## On the choice of biaxial strain in the (0001) plane that gives Li4PCl (R-3m) a desired mean nearest-neighbour distance

The question here is at which biaxial strain in the (0001) plane the mean nearest-neighbour distance of Li4PCl (R-3m) reaches 2.4232 Å, within 0.0010 Å, and calculations with PBEsol in Quantum ESPRESSO 7.5 are used to answer it. The calculations, however, can be carried out only at the settings -1, 0, +1 and +2 %, and the answer must therefore be sought among these values.

A first calculation at 0 % yields 2.4332 Å. It is known that stretching a crystal usually moves its atoms apart. With the current value too high, this fixes the side on which the search must continue, and the run with -1 % returned 2.4238 Å. This meets the target: at -1 % the result is 2.4238 Å, after two runs in all.